## Finding a target minimum direct gap among crystals of three elements

Question: which of 10 crystals of three elements reaches a minimum direct gap of 1.142 eV, within 0.100 eV? Candidates are taken one by one and calculated with PBEsol in VASP 6.6.1. Below, the candidates are listed with their known mean atomic masses.

```
candidate                  mean atomic mass (u)
Mg2PN3 (Cmc2_1)                            20.3
ZrSiO4 (P-3m1)                             30.6
Ba2ZnH6 (I4/mmm)                           38.5
Ga4As3P (Pm)                               66.8
B5Sb3As2 (Imm2)                            56.9
SrNb2O6 (P4/mmm)                           41.0
InI3O9 (P6_3)                              49.2
LaInO3 (cubic perovskite)                  60.3
LaYTe3 (P3m1)                             122.1
NbGaO4 (C2/m)                              37.8
```

In previous results for crystals of three elements, the minimum direct gap is mostly smaller when the mean atomic mass is higher. That trend guides which candidate to try.

Candidate 1 is Mg2PN3. The calculation gives 4.329 eV. Since the value lies above the target, we take Ga4As3P, whose mean atomic mass is higher at 66.8 u. Its result is 0.688 eV. A straight line through the last two results puts the target at a mean atomic mass of about 61.0 u. Of the crystals left, LaInO3 comes nearest, at 60.3 u, and gives 2.268 eV. The runs are finished, with no crystal reaching the target. The search rule and the results collected so far suggest a mean atomic mass between 60.3 u and 66.8 u. Among the candidates not yet tried, none falls between these two values. The best result came from Ga4As3P, at 0.688 eV.